The thickness of a film with (10-10) faces at which the density of states near the Fermi level of CuAuSn2 (P-3m1) reaches 0.41 states/eV per atom, within 0.01 states/eV per atom, was determined by calculations with rev-vdW-DF2 in CP2K 2026.2. Structural relaxation had been carried out beforehand with PBE. The settings at which runs are possible are limited to 3.7, 7.5, 11.2 and 14.9 Å.

The first run, at 7.5 Å, gave 0.56 states/eV per atom.

Too high a value was obtained, and one run does not show which way to go. A second run at 3.7 Å gave 0.57 states/eV per atom.

The last step went the wrong way, so 14.9 Å, on the other side, was run next. It gave 0.41 states/eV per atom.

The target of 0.41 states/eV per atom is met within the tolerance, so no further runs were needed.